The question in this section is which of 8 crystals of space group Cmm2 has a density of 5.285 g/cm³, to within 0.030 g/cm³. The density was calculated one candidate at a time with rigid-ion Morse in LAMMPS. The following table lists the known mean atomic mass of each candidate.

| candidate | mean atomic mass (u) |
|---|---|
| ZrSiGe2O8 | 32.7 |
| Si2GeSnO8 | 31.3 |
| SiGeSn2O8 | 38.8 |
| TiSiSn2O8 | 36.8 |
| Zr2SiSnO8 | 38.1 |
| SiGe2SnO8 | 35.0 |
| TiGe2SnO8 | 36.7 |
| ZrSi2GeO8 | 29.0 |

For crystals of space group Cmm2, earlier results suggest that a higher mean atomic mass usually goes with a higher density. This trend helped to decide which candidate to try next.

The first candidate is SiGe2SnO8, and its density comes out as 5.973 g/cm³. The value is above the target, so the next candidate has a lower mean atomic mass. This is ZrSi2GeO8 (29.0 u), which gives 4.965 g/cm³. A linear estimate based on the last two results suggests a mean atomic mass of about 30.9 u. Of the remaining crystals, Si2GeSnO8 (31.3 u) lies nearest to this, and its result is 5.486 g/cm³. The closest result obtained was 5.486 g/cm³, for Si2GeSnO8. According to the trend in the results and the guiding rule, a mean atomic mass between 29.0 u and 31.3 u would be needed, but no candidate left to try had a value in that range, and so the search was brought to an end at this point.